Using PBEsol in VASP, we will calculate the maximum gap near the Fermi level of 9 carbon-doped crystals that contain nitrogen one by one until we find one at 3.033 eV, allowing a deviation of 0.090 eV. Here is the distance to the site's neighbours of every candidate, taken from earlier calculations:

```json
[
  {"candidate": "Ge3N4", "crystal structure": "I-43d", "defect": "C-doped, cell of 28 atoms", "mean distance to neighbours (Å)": 1.90},
  {"candidate": "YSc2In3N6", "crystal structure": "P3m1", "defect": "C-doped, cell of 36 atoms", "mean distance to neighbours (Å)": 2.34},
  {"candidate": "Si3Ge3N8", "crystal structure": "C2", "defect": "C-doped, cell of 28 atoms", "mean distance to neighbours (Å)": 1.86},
  {"candidate": "YScInN3", "crystal structure": "P-3m1", "defect": "C-doped, cell of 36 atoms", "mean distance to neighbours (Å)": 2.31},
  {"candidate": "B6PN5", "crystal structure": "R3", "defect": "C-doped, cell of 48 atoms", "mean distance to neighbours (Å)": 1.62},
  {"candidate": "Zn3MoN4", "crystal structure": "Pmn2_1", "defect": "C-doped, cell of 32 atoms", "mean distance to neighbours (Å)": 2.00},
  {"candidate": "P3N5", "crystal structure": "Imm2", "defect": "C-doped, cell of 32 atoms", "mean distance to neighbours (Å)": 1.68},
  {"candidate": "GaAl3N4", "crystal structure": "Pm", "defect": "C-doped, cell of 32 atoms", "mean distance to neighbours (Å)": 1.96},
  {"candidate": "Hf3Ge3N8", "crystal structure": "R3", "defect": "C-doped, cell of 28 atoms", "mean distance to neighbours (Å)": 2.02}
]
```

What do earlier results for carbon-doped crystals that contain nitrogen tell us? Mostly, a larger distance to the site's neighbours goes together with a smaller maximum gap near the Fermi level, and we will let this guide the choice.

The first candidate is C-doped Hf3Ge3N8, and its maximum gap near the Fermi level comes out as 0.768 eV. That falls short, so the next candidate is C-doped B6PN5, with a smaller distance to the site's neighbours of 1.62 Å. Its result is 3.042 eV. This is the crystal we were looking for, so the search is finished.